The question here is which of 8 films that contain nickel has a maximum atomic spin moment of 2.24 μB, within 0.09 μB. We calculate the maximum atomic spin moment for one candidate at a time, using PBEsol in FLEUR MaX-R8.1. All structures used here were first relaxed with LDA. For each candidate, the density of states near the Fermi level from earlier calculations is listed here.

```
candidate        crystal structure                     film  DOS within 0.2 eV of the Fermi level (states/eV per atom)
Ni2CuPt2Ir(001)                  –  12 Å, Ir at the surface                                                       1.45
CoNi2CuPt2(001)                  –  12 Å, Co at the surface                                                       1.28
Ni5Pd2(111)                      –  14 Å, Pd at the surface                                                       1.41
Ni5Ru2(111)                      –  14 Å, Ru at the surface                                                       1.52
Fe2CoNi(110)                P4/mmm                    6.8 Å                                                       1.24
MnZn2Ni(110)                P4/mmm                    7.4 Å                                                       0.68
MnFe2Ni(110)                P4/mmm                    3.4 Å                                                       1.35
Fe2Ni5(111)                      –  14 Å, Fe at the surface                                                       1.40
```

In films that contain nickel, as earlier results show, the maximum atomic spin moment mostly decreases as the density of states near the Fermi level becomes higher. This served as our guide in the search.

We start with MnFe2Ni(110), which gives 2.98 μB.

To bring the value down, we take Ni5Ru2(111), which has a higher density of states near the Fermi level (1.52 states/eV per atom). This gives 0.61 μB.

A straight-line estimate through the latest two results gives a density of states near the Fermi level of about 1.40 states/eV per atom. Of the candidates not yet calculated, Fe2Ni5(111) lies nearest, at 1.40 states/eV per atom, and yields 2.30 μB.

Since this crystal meets the target, we stop here.